# ZnHgS2 (Cm): choosing the strain along [010] under uniaxial stress to reach a target transverse strain

For ZnHgS2 (Cm), we search for the strain along [010] under uniaxial stress that brings the transverse strain to 0.9 % within 0.1 %. Each run is a MACE-MPA-0+D3(BJ) calculation in MACE. Only the settings -3, -1.5, +1.5 and +3 % can be computed, and the search is restricted to these values.

The first run, at +3 %, gives −1.1 %. The result so far is too low, and a crystal that is stretched in one direction usually shrinks across it. On that basis the search continues with −1.5 %, which returns 0.5 %. A straight line through the last two runs reaches the target at about −2.6 %. The nearest available setting is −3 %, which gives 1.0 %. The result lies within the tolerance, which completes the search after three runs.